Protocol: the thickness of a film with (110) faces needed for a target surface energy of AlP (zinc blende)

Using Quantum ESPRESSO with PBE, I determine at which thickness of a film with (110) faces the surface energy of AlP (zinc blende) is 0.887 J/m², to within 0.004 J/m². The set of settings I can compute is fixed to 3.9, 7.8, 11.7 and 15.6 Å, and no other setting can be checked.

My first calculation is at 11.7 Å, with a result of 0.900 J/m². The value is too high, but I do not yet know the direction. At 7.8 Å, I obtain 0.889 J/m². The result lies within the tolerance. I end the search after two runs.